# WSeS (single layer): finding the biaxial strain in its plane that gives a chosen minimum direct gap

The task is to find the biaxial strain in its plane that gives WSeS (single layer) a minimum direct gap of 2.29 eV, to within 0.04 eV. The minimum direct gap is calculated with GFN1-xTB in tblite 0.8.0. The settings open to calculation are -2.4, -1.2, 0, +1.2 and +2.4 %.

The search starts at 0 %, where the value is 2.10 eV. The result lies below the target. A single run cannot reveal the trend, so the next run is at -2.4 %. The value there is 2.54 eV.

A straight line through the last two runs reaches the target at about -1.0 %. The nearest available setting is -1.2 %, and it gives 2.31 eV. The result falls within the tolerance around the target. The search is complete after three runs.